This memo sets out a search among 12 crystals that contain gallium for a minimum direct gap of 1.664 eV within 0.080 eV, calculating one candidate at a time with MS2 in GPAW. Structural relaxation was carried out separately, with PBEsol, prior to these calculations. The candidates and their known mean atomic masses are listed below.

| candidate | structure | mean atomic mass (u) |
|---|---|---|
| AlGaIn2O6 | P-6m2 | 42 |
| LuGa2InO6 | P-3m1 | 53 |
| Ga2CoO4 | spinel | 37 |
| GaAlAs2 | Cm | 62 |
| AlGaAsP | Pmm2 | 51 |
| GaInN2 | P3m1 | 53 |
| Al3Ga2InN6 | P3m1 | 35 |
| Ga2BAs3 | P3m1 | 63 |
| GaCuO2 | R-3m | 41 |
| Ga3InB2P6 | P-4m2 | 44 |
| GaInSbP | R3m | 84 |
| Al2Ga2GeO8 | C2/m | 30 |

The selection draws on earlier results for crystals that contain gallium, in which a higher mean atomic mass has mostly been accompanied by a smaller minimum direct gap.

The first candidate is AlGaAsP, with a minimum direct gap of 1.753 eV. Being too high, this points towards a higher mean atomic mass. The candidate LuGa2InO6, with a mean atomic mass of 53 u, gives 1.874 eV. LuGa2InO6 departs from the rule of thumb, its result lying further from the target, so the mean atomic mass alone is an imperfect guide. Since the value is too high, the search moves to a higher mean atomic mass and takes GaAlAs2 (62 u), which yields 1.685 eV. That matches the target of 1.664 eV, so this is the crystal being looked for.